The aim here is to find the biaxial strain in the (0001) plane for which TiMoTe2S2 (P-6m2) has a density of 5.874 g/cm³, to within 0.005 g/cm³. Calculations were carried out with VASP 6.6.1 at the rev-vdW-DF2 level. Runs are available at 0, +0.5, +1 and +1.5 % and at no other settings.

At 0 %, the calculated value is 5.966 g/cm³. Because stretching a crystal usually lowers its density, a result that is too high points towards +0.5 %. The calculation at that setting gives 5.929 g/cm³. The previous step fell short of the target while moving the right way. The next setting, +1 %, gives 5.898 g/cm³. A straight line through the last two runs reaches the target at about +1.39 %. The nearest available setting is +1.5 %, which gives 5.875 g/cm³. With the target of 5.874 g/cm³ now matched within the tolerance, the search ends after four runs.

The following table gives every run mentioned above, in the sequence in which the runs were carried out.

```
strain (%)  density (g/cm³)
0                     5.966
0.5                   5.929
1                     5.898
1.5                   5.875
```